At what biaxial strain in the (001) plane does TiSiC2 (Cm) reach a mean nearest-neighbour distance of 1.943 Å, to within 0.001 Å? I run PET-OMat-S calculations in UPET 0.3.1 to answer that. Keep in mind that the setup allows -1.6, -0.8, 0, +0.8 and +1.6 % and nothing else.

Starting at 0 %, I get a value of 1.935 Å. So far the value comes out too low. I choose +1.6 % next because stretching a crystal usually moves its atoms apart, and it gives 1.947 Å. Drawing a straight line through the last two results, I expect the target near +1.07 %. I run the nearest available setting, +0.8 %, and get 1.941 Å. Although 1.943 Å falls between the results for the neighbouring settings +0.8 % and +1.6 %, neither of them comes within the tolerance, so the search ends without a match. Of the two, +0.8 % comes closest with 1.941 Å, and interpolating linearly between them puts the target near +1.07 %.

Here are all of those runs in one table, in the order I made them.

| strain (%) | mean nearest-neighbour distance (Å) |
|---|---|
| 0 | 1.935 |
| 1.6 | 1.947 |
| 0.8 | 1.941 |